Our candidates are 11 crystals of space group Amm2. The goal is a formation energy of −1.455 eV/atom, within 0.070 eV/atom. Each calculation uses PBEsol in VASP 6.6.1 and covers one crystal. Here is the mean nearest-neighbour distance of each candidate, as found in earlier calculations.

```
candidate     mean nearest-neighbour distance (Å)
Nb4Cr4CN3                                    2.05
Mg7ZnTe2Se6                                  2.57
Zr2AlTlO6                                    1.97
YSc2In2N5                                    2.27
VIn2PO8                                      1.70
La2CuPdSi4                                   2.60
NiPtSi                                       2.33
InAuSn                                       2.84
TaBiSb2O10                                   1.92
Zn2Pb4TeSe4S                                 2.63
Ni2Pt4Si3                                    2.38
```

Earlier results for crystals of space group Amm2 link the two properties: a larger mean nearest-neighbour distance mostly comes with a higher formation energy. This holds for crystals of space group Amm2, and we use it to guide the choice.

First up is InAuSn, with a formation energy of −0.213 eV/atom.

This is too high, so we go to a crystal with a smaller mean nearest-neighbour distance. That is YSc2In2N5, with 2.27 Å. Its result is −1.090 eV/atom.

A straight line through the last two results puts the target at a mean nearest-neighbour distance of about 2.03 Å. Of the crystals left, Nb4Cr4CN3 comes nearest, at 2.05 Å. It gives −0.792 eV/atom.

The rule of thumb fails for Nb4Cr4CN3. Its result is further from the target. Other things matter besides the mean nearest-neighbour distance. We go on. We are above the target. So we look for a smaller mean nearest-neighbour distance. VIn2PO8, at 1.70 Å, gives −2.105 eV/atom.

A linear estimate through the last two points gives a mean nearest-neighbour distance of about 1.87 Å. Among the remaining crystals, TaBiSb2O10 is nearest (1.92 Å). We get −1.435 eV/atom.

The search is over after five runs: this crystal is the one we were looking for.